Control of density in Li13Sn5 (P-3m1) by pressure

The objective is a density of 3.817 g/cm³ for Li13Sn5 (P-3m1), to within 0.040 g/cm³, by adjusting the pressure. Each run is a WC calculation in SIESTA. Calculations are available only at the following settings: 0, 3, 6 and 9 GPa.

The first run, at 6 GPa, gives 4.072 g/cm³. With the result too high, the next setting is chosen on the side indicated by physics: pressure raises the density. The run at 3 GPa returns 3.833 g/cm³. This satisfies the tolerance, and the search is concluded.